The aim was a lattice parameter a of 5.90 Å for MgAu2F12 (P-4m2), with a tolerance of 0.01 Å, reached by varying the pressure. All runs were done in UPET 0.3.1 at the PET-OMat-S+D3(BJ) level. Runs were available for 0, 0.5, 1, 1.5 and 2 GPa, and only for these.

A first run was made at 0.5 GPa. It gave 5.96 Å.

The result up to this point was too high, and pressure usually shortens the lattice parameters. The search accordingly moved to 1 GPa, where the value was 5.93 Å.

Taking a straight line through the previous two runs, the target lay at about 1.50 GPa. 1.5 GPa was the nearest setting available and gave 5.90 Å.

The result lay within the tolerance of the target, so no further runs were made.